Out of 13 crystals of two elements, which has a band gap of 3.8 eV, within 0.2 eV? I computed candidates one after another with PBEsol in FLEUR MaX-R8.1. The crystal structures used here were relaxed with HSE06 first.

For all candidates the mean atomic mass is known already:

| candidate | structure | mean atomic mass (u) |
|---|---|---|
| MgSe | rock salt | 51.6 |
| La2O3 | P-3m1 | 65.2 |
| AlN | P4_2/mnm | 20.5 |
| Fe2O3 | R-3c | 31.9 |
| TiO2 | rutile | 26.6 |
| TeO2 | P4_12_12 | 53.2 |
| BN | wurtzite | 12.4 |
| TiO2 | Pnma | 26.6 |
| SiO2 | rutile | 20.0 |
| Ga2O3 | R-3c | 37.5 |
| In2O3 | R-3c | 55.5 |
| PbS2 | Fd-3m | 90.4 |
| WO3 | ReO3 type | 58.0 |

Among crystals of two elements, those with a higher mean atomic mass have mostly had a smaller band gap in earlier results. That guides which candidate to try. First candidate TiO2 (rutile), result 1.9 eV. As the value fell short of the target, BN, whose mean atomic mass is lower at 12.4 u, was calculated next and gave 5.0 eV. By a linear estimate the target needs a mean atomic mass of about 17.9 u. I ran SiO2 (20.0 u), the nearest remaining, and got 5.6 eV. The result of SiO2 moved away from the target, so the mean atomic mass is only part of the picture. Since the value is too high, the next candidate is AlN, whose mean atomic mass is higher (20.5 u). Result: 3.8 eV. That is the one, so no further candidates need to be checked.